Finding the biaxial strain in the (0001) plane at which WS2 (P6_3/mmc) has the desired maximum zone-centre phonon frequency without LO shift

Calculations with PBE+D3(BJ), run in VASP, are used to find the biaxial strain in the (0001) plane that gives WS2 (P6_3/mmc) a maximum zone-centre phonon frequency without LO shift of 442.6 cm⁻¹ within 0.9 cm⁻¹. The runs are restricted to the settings -2, -1, 0, +1 and +2 %. Intermediate values cannot be computed.

The search begins at +2 %, with a result of 428.7 cm⁻¹. The first value, obtained at the extreme setting, falls short of the target. Only one side is left open, and the next run, with +1 %, gives 433.6 cm⁻¹.

From a straight line through the last two points, about -0.8 % is expected to meet the target. The nearest setting is -1 %, and it gives 442.6 cm⁻¹. The target is 442.6 cm⁻¹, and this result falls within the tolerance. The search ends after three runs.